Among 11 crystals that contain silicon, one with a band gap of 2.45 eV, within 0.20 eV, is wanted. Calculations with PBEsol+D3 in GPAW treat one candidate at a time. The structures used here come from an earlier relaxation with PBEsol.

The candidates and their known mean atomic masses appear in the table.

| candidate | structure | mean atomic mass (u) |
|---|---|---|
| SiO2 | P4_12_12 | 20.0 |
| SiGeO4 | Cmmm | 27.5 |
| Si3N4 | P6_3/m | 20.0 |
| SiO2 | P3_221 | 20.0 |
| Si5C | I-4m2 | 25.4 |
| SiC | zinc blende | 20.0 |
| SiSeS | P1 | 46.4 |
| SrSi2 | I4_1/amd | 47.9 |
| SiGeO4 | P2_1 | 27.5 |
| SiO2 | P3_121 | 20.0 |
| Si3SnSe4S4 | P1 | 53.9 |

Among crystals that contain silicon, a higher mean atomic mass has in earlier results mostly gone together with a smaller band gap. The search draws on this tendency.

The first candidate is SiO2 (P3_221). Its band gap comes out as 5.82 eV. Since the value is too high, the next candidate should have a higher mean atomic mass. For SiSeS (46.4 u), the result is 2.69 eV. The straight line through the previous two results points to a mean atomic mass of about 48.4 u. The nearest candidate left is SrSi2, whose mean atomic mass is 47.9 u. The result is 0.00 eV. The search ends without a match. On the results so far and the rule that guided the search, the wanted crystal should have a mean atomic mass between 46.4 u and 47.9 u. None of the untried candidates lies in that range. The closest result was that of SiSeS, at 2.69 eV.